Finding the pressure that gives ZrAg (P4/nmm) a desired lattice parameter c

This section seeks the pressure at which ZrAg (P4/nmm) attains a lattice parameter c of 6.4252 Å, to within 0.0080 Å, using MEAM as implemented in LAMMPS. Calculations are available only at 0, 3, 6, 9 and 12 GPa, so the answer can be given only in terms of these settings.

Starting at 0 GPa, the first run returns 6.4706 Å.

The value obtained so far is too high, and since pressure usually shortens the lattice parameters, the next run was placed at 3 GPa, which gave 6.4256 Å.

With this value inside the tolerance, the search is complete, having taken two runs in total.